### Selecting a crystal from films with (010) faces by its electron affinity

Which of 9 films with (010) faces has an electron affinity of 2.124 eV, within 0.080 eV? I calculate the electron affinity with PBEsol in VASP, one candidate at a time.

I list below the known band gap of the candidates, as obtained in earlier calculations.

| candidate | crystal structure | film | band gap (eV) |
|---|---|---|---|
| Li3Al2GaO6(010) | C2/m | 4.3 Å | 2.41 |
| CaCd2C3N6(010) | C2/m | 16.0 Å | 2.55 |
| Mg4ZnO5(010) | Immm | 4.2 Å | 2.65 |
| TaAlO4(010) | Pbcn | 5.6 Å | 4.41 |
| Mg3Cd2O5(010) | Immm | 6.7 Å | 1.66 |
| NaLi2Sc3N3Cl3(010) | Cm | 15.0 Å | 2.88 |
| In3SbAsP(010) | Imm2 | 8.7 Å | 0.64 |
| MgV2O6(010) | C2/m | 3.5 Å | 2.48 |
| Y3AlO6(010) | Cm | 6.9 Å | 3.09 |

Earlier results for films with (010) faces show that those with a larger band gap mostly have a smaller value of electron affinity. I use this to choose the next candidate.

The first candidate is Mg3Cd2O5(010), with an electron affinity of 3.472 eV. Too high, so I move to a larger band gap and pick NaLi2Sc3N3Cl3(010) (2.88 eV). The result is 2.105 eV. This is the crystal I was looking for, so the search ends here.